Using UPET 0.3.1 with PET-OMat-S, we search for the biaxial strain in the (0001) plane at which the volume per atom of Ti2AlGaO6 (R3) equals 10.58 Å³, allowing 0.03 Å³. Runs can be performed at -1.5, 0, +1.5 and +3 %, but not at any intermediate setting.

At 0 %, the first result is 10.21 Å³.

Because stretching a crystal usually gives it more volume, a value that is too low points toward +3 %. That run gives 10.60 Å³.

That result meets the target of 10.58 Å³ within the tolerance, and we stop after two runs.

An interpolation between runs places exactly 10.58 Å³ near +2.85 %.